Among 14 crystals of space group I4mm, we seek a bulk modulus of 267 GPa, allowing a deviation of 7 GPa. Calculations with MACE-MPA-0 in MACE proceed one candidate at a time.

The following table gives, for every candidate, the mean nearest-neighbour distance known from earlier calculations.

```
candidate   mean nearest-neighbour distance (Å)
CeCo2SiGe                                 2.459
Zr3HfSi4O4                                2.264
MnFePt                                    2.637
Mn2CoNi2                                  2.399
ZrTi3CrN5                                 2.074
LiGdAl3                                   2.618
Cu2AuPdSn2                                2.692
Pd4SiGe3                                  2.539
BaSrIrO4                                  2.190
ZrHfZn                                    2.909
ZrTi3TaN5                                 2.100
HfTaNbN3                                  2.195
CoNiPd                                    2.519
InCu2Au2Sb                                2.731
```

The choice of the next candidate follows a trend seen in earlier results for crystals of space group I4mm: a larger mean nearest-neighbour distance mostly comes with a lower bulk modulus.

For Cu2AuPdSn2, our first candidate, the calculation yields 89 GPa. Too low a value calls for a smaller mean nearest-neighbour distance. With 2.100 Å, ZrTi3TaN5 fits, and its calculation yields 264 GPa. This crystal matches the target 267 GPa and ends the search after two runs.